This section reports on a search among 9 crystals that contain nitrogen for one with a band gap of 3.5 eV, with a tolerance of 0.1 eV. Each candidate is calculated in turn with HSE03 in VASP. Structural relaxation had been carried out in advance with rev-vdW-DF2, and the resulting geometries were used as given. For all candidates the mean atomic mass is available in advance. The values are as follows.

```
candidate  structure  mean atomic mass (u)
GaB3P2N2       P-6m2                  24.0
AlB3P2N2       P-6m2                  18.7
BN              Fmm2                  12.4
AlB3PN3        P-6m2                  16.6
BN         rock salt                  12.4
AlB5N6          Amm2                  13.8
BN          P6_3/mmc                  12.4
BN             P-6m2                  12.4
BN           WC type                  12.4
```

Among crystals that contain nitrogen, earlier results indicate that a higher mean atomic mass mostly goes with a smaller band gap. The selection of candidates is guided accordingly.

The first candidate is BN (P-6m2), whose band gap comes out as 5.4 eV. Because the result is too high, a candidate with a higher mean atomic mass followed, namely AlB3P2N2 with 18.7 u. The calculated value is 1.0 eV. From a linear estimate through the last two points, a mean atomic mass of about 15.1 u is expected to meet the target. AlB5N6, with 13.8 u, lies closest, and it gave 3.5 eV. This identifies the crystal sought, and no further candidates need to be examined.